**Selecting a crystal by mean nearest-neighbour distance from among crystals of space group P3m1**

This workflow searches 11 crystals of space group P3m1 for a mean nearest-neighbour distance of 1.960 Å, accepting results within 0.030 Å. Each candidate is calculated in turn with r2SCAN in the unnamed code.

For all candidates, the mean atomic mass is available in advance:

```
candidate   mean atomic mass (u)
Al3CoCu                       41
ZrHfTi2W8                    153
Zn5CdSe2S4                    60
Zn2Cd2TeS3                    72
AlGaAsP3                      44
Hg6TeSe5                     144
Hf3Al2MoN2                    89
Cd2Hg2SeS3                   100
Ga6AsP5                       54
NbSiC2                        36
Al4GaP7N12                    23
```

Earlier results for crystals of space group P3m1 show that those with a higher mean atomic mass mostly have a larger mean nearest-neighbour distance, and this guides the choice of the next candidate.

First, Zn5CdSe2S4 is calculated, giving 2.363 Å. As the value exceeds the target, a crystal with a lower mean atomic mass is chosen next. This is Al4GaP7N12, at 23 u, and the result is 1.769 Å. Linear estimate for the mean atomic mass at the target: about 35 u. Nearest remaining candidate: NbSiC2, at 36 u, giving 1.968 Å. This crystal meets the target of 1.960 Å, which concludes the search after three runs.